Problem: at which strain along [001] under uniaxial stress does the mean nearest-neighbour distance of CsPbF3 (cubic perovskite) reach 2.6216 Å, within 0.0007 Å? We answer this with CHGNet 0.3.0+D3(BJ) calculations in the chgnet package. Calculations are available only at the following settings: -1, -0.5, 0, +0.5 and +1 %.

To start, we try 0 %, which gives 2.6328 Å.

Physics tells us that stretching a crystal usually moves its atoms apart. With the current value too high, the search moves to -1 %, which gives 2.6218 Å. This is within the tolerance, so the search ends.